## Determination of the share of Sn replaced by Se that yields a target maximum gap near the Fermi level in SnS2 (P6_3mc)

The question addressed here is at which share of Sn replaced by Se the maximum gap near the Fermi level of SnS2 (P6_3mc) reaches 1.141 eV, within 0.060 eV. It is answered by HSE06+D3 calculations in VASP 6.6.1. Within the present scheme, calculations are possible exclusively at 0, 5.56, 12.5 and 25 %.

Starting at 5.56 %, the calculation returns 2.074 eV. This is too high, and a single run does not show in which direction to move. A second run is therefore made at 12.5 %, giving 1.753 eV.

From a linear estimate based on the last two runs, the target lies at about 25.7 %. The next run is therefore made at 25 %, the nearest available setting, and gives 1.134 eV. The target, 1.141 eV, is thus reached within the tolerance after three runs.